Out of 9 crystals of space group R-3m that contain nitrogen, we want the one with a density of states near the Fermi level of 0.42 states/eV per atom, give or take 0.01 states/eV per atom. Each candidate gets its own revTPSS run in VASP 6.6.1. Before these runs, the structures had already been relaxed, using r2SCAN.

What we know going in is the mean atomic mass of every candidate:

\begin{tabular}{lr}
\hline
candidate & mean atomic mass (u) \\
\hline
Nb5CN4 & 53.3 \\
ZrHfN2 & 74.4 \\
Hf5Si4N & 101.9 \\
Hf5B4N & 95.0 \\
TiVN2 & 31.7 \\
Hf5NO4 & 97.0 \\
HfTi2V2N5 & 44.6 \\
Hf2CN & 95.7 \\
Hf5C4N & 95.5 \\
\hline
\end{tabular}

Here is a useful trend. Among crystals of space group R-3m that contain nitrogen, when the mean atomic mass is higher, the density of states near the Fermi level is mostly lower. Earlier results show this. We follow it. For HfTi2V2N5, the density of states near the Fermi level is 0.50 states/eV per atom. That's our starting point. The value is too high, so we move to a higher mean atomic mass. We take Nb5CN4 (53.3 u) and get 0.41 states/eV per atom. That matches 0.42 states/eV per atom. This is the one. It took two runs.